Search over strain along [001] under uniaxial stress for a target volume per atom of HfNbO4 (P-4m2)

Goal: a volume per atom of 10.745 Å³ (tolerance 0.010 Å³) for HfNbO4 (P-4m2), by adjusting the strain along [001] under uniaxial stress. Method: PET-OMAD-S in UPET. My runs are restricted to a fixed set of settings, namely 0, +1.2, +2.4 and +3.6 %.

I began with a run at 0 %, which gave 10.553 Å³. So far the result is too low. It is known that stretching a crystal usually gives it more volume. On that basis I continued with +1.2 %, which gave 10.646 Å³.

The linear estimate from the two latest runs is +2.5 %. Taking the nearest setting, +2.4 %, I obtained 10.742 Å³. The result lies within the tolerance of the target, so no further runs are needed.